For 8 crystals with the zinc-blende structure, the question is which one has a band gap of 2.5 eV, give or take 0.1 eV. The band gap of each candidate is calculated in turn with r2SCAN0 in VASP.

Known values of mean atomic mass for all candidates are listed here.

| candidate | mean atomic mass (u) |
|---|---|
| ZnSe | 72.2 |
| BaS | 84.7 |
| CdS | 72.2 |
| HgTe | 164.1 |
| GaSb | 95.7 |
| KI | 83.0 |
| AgI | 117.4 |
| CdTe | 120.0 |

Earlier results for crystals with the zinc-blende structure show that those with a higher mean atomic mass mostly have a smaller band gap. This guides the choice of candidates.

The search begins with CdS, which gives 3.1 eV. Since the value is above the target, a candidate with a higher mean atomic mass is chosen: BaS, at 84.7 u. Its result is 4.5 eV. This does not fit the rule of thumb: the result for BaS is further from the target, showing that mean atomic mass alone does not settle it. The search continues. With the result too high, CdTe follows, having a higher mean atomic mass of 120.0 u. It gives 2.5 eV. That makes it the crystal sought, and the search stops after three runs.